Here the goal is a mean nearest-neighbour distance of 1.9603 Å for Ir2RuWO8 (Pmmm), to within 0.0030 Å, by adjusting the biaxial strain in the (001) plane. I did the calculations with SevenNet-l3i5 in SevenNet. I can only run the calculations at -4.5, -3, -1.5 and 0 %, so the answer has to come from one of those settings.

I started at 0 % and got 2.0019 Å. The result so far is too high, and stretching a crystal usually moves its atoms apart. That points to -3 %, and the run there gave 1.9603 Å. That meets the target within the tolerance, after two runs.